This record follows a search through 10 crystals that contain cadmium for an effective electron mass of 0.04 mₑ, within 0.01 mₑ. Each candidate is calculated in turn with HSE06, using VASP. Earlier calculations give the band gap for every candidate, as shown in the following table.

| candidate | structure | band gap (eV) |
|---|---|---|
| CdAu2SnS4 | I-42m | 0.3 |
| CdHg2Se3 | Cmc2_1 | 0.5 |
| CdSnO3 | R3c | 2.5 |
| CdCu2SiTe4 | I-42m | 1.3 |
| Mg2ZnCdTe4 | Cm | 2.3 |
| Na2CdSnSe3S | Cm | 1.9 |
| InCdAgSiSe4 | I-4 | 1.0 |
| LiInCd2Se4 | I-42m | 2.1 |
| ZnCdSn2Sb4 | I-4 | 0.3 |
| GaCd2AuS4 | I-42m | 1.4 |

The choice is guided by what earlier results show for crystals that contain cadmium: where the band gap is larger, the effective electron mass is mostly larger as well.

The first candidate is CdSnO3, whose effective electron mass comes out at 0.21 mₑ.

The value is too high, which points to a smaller band gap. The next choice, CdCu2SiTe4 at 1.3 eV, yields 0.12 mₑ.

The result lies above the target, so the search moves to a smaller band gap. CdHg2Se3, at 0.5 eV, gives 0.04 mₑ.

That matches the target of 0.04 mₑ, so this crystal is the one sought.